Locating a prescribed transverse speed of sound within crystals that contain magnesium

This search runs through 13 crystals that contain magnesium one at a time, calculating the transverse speed of sound with PET-OMat-S in UPET, until one gives 3.8 km/s within 0.1 km/s.

Candidates, with their mean atomic mass as already known:

```
candidate      structure  mean atomic mass (u)
MgMnW2O8             P-1                 47.91
MgSiAsP       I2_12_12_1                 39.57
MgHgS2             P-4m2                 72.25
Mg2SnO4             Imma                 33.05
MgCdTe2             P3m1                 97.98
Mg3Ag2S4           P-43m                 46.32
MgZnHg3Te5          Imm2                132.95
MgFeCuMo            P4mm                 59.91
K4MgAsP              R3m                 40.94
Mg3FeS8              R-3                 32.10
Li4MgBi3          I4/mmm                 84.88
Mg3Zn2Hg3Se8        Cmm2                 89.83
Mg4TeSe2S             Pm                 51.85
```

The search is guided by earlier results for crystals that contain magnesium, in which a higher mean atomic mass mostly came with a lower transverse speed of sound.

Run 1: K4MgAsP, with a transverse speed of sound of 2.1 km/s. The result falls short of the target. Next comes Mg3FeS8, whose mean atomic mass is lower at 32.10 u. Result: 3.9 km/s. With this result inside the tolerance, the crystal is identified and the search is complete after two runs.